Using the unnamed code with PBE, the search determines the share of Si replaced by Ge at which the formation energy of Ti3Co2NiSi3 (Amm2) equals −0.737 eV/atom, within a tolerance of 0.009 eV/atom. Runs are possible only at the following settings: 0, 33.3, 66.7 and 100 %.

The initial run is made at 66.7 % and returns −0.667 eV/atom. The value lies above the target. Since one run alone does not reveal the direction, a second run is made at 33.3 %, which gives −0.738 eV/atom. The result is within the tolerance, so the workflow accepts it and stops the search. If the results are interpolated, exactly −0.737 eV/atom corresponds to a setting of about 33.8 %.